The aim was to find the pressure at which the volume per atom of SrCu2O3 (Cmmm) reached 12.20 Å³, within 0.03 Å³. This was answered with LDA calculations in SIESTA. The set of settings was fixed in advance at 0, 1.5, 3 and 4.5 GPa, so runs could be made at these values only.

At 0 GPa, the first run gave 12.55 Å³. Because pressure lowers the volume per atom and the value so far was too high, the setting 3 GPa was tried next. It gave 12.20 Å³. The result fell within the tolerance, and no further runs were needed.